Finding the strain along [0001] under uniaxial stress at which Ga2AsP (R3m) reaches a target density

Calculations with PBE in VASP 6.6.1 are used to find the strain along [0001] under uniaxial stress at which the density of Ga2AsP (R3m) equals 4.597 g/cm³ to within 0.009 g/cm³. Within this work, runs are possible at -1.5, 0, +1.5 and +3 % and at no other settings.

First, 0 % is tried, giving 4.578 g/cm³. It is known that stretching a crystal usually lowers its density. With the present value too low, the next run therefore uses −1.5 %, which yields 4.622 g/cm³. The search ends without a match. Between −1.5 % and 0 %, which are neighbours among the available settings, the result passes the target of 4.597 g/cm³, yet both values stay outside the tolerance. Of the two, 0 % comes closest, at 4.578 g/cm³, and linear interpolation places the target near −0.6 %.